## Finding the strain along [0001] under uniaxial stress that gives CdTe (wurtzite) a target uniaxial stress

We look for the strain along [0001] under uniaxial stress at which CdTe (wurtzite) has a uniaxial stress of 0.06 GPa, within 0.02 GPa, and run CHGNet 0.3.0 calculations in the chgnet package to find it. The data set contains runs at -1, -0.5, +0.5 and +1 % only.

The first run, at −0.5 %, gives −0.08 GPa. The value so far is too low. Since more stretching needs more tensile stress, the search moves to +1 %, which gives 0.16 GPa. A straight line through the two latest runs hits the target at roughly +0.37 %. At +0.5 %, the nearest available setting, the result is 0.07 GPa. The result is close enough to the target, and no further run is needed.

The table below gives each run in the sequence in which it took place.

```
strain (%),uniaxial stress (GPa)
-0.5,-0.08
1,0.16
0.5,0.07
```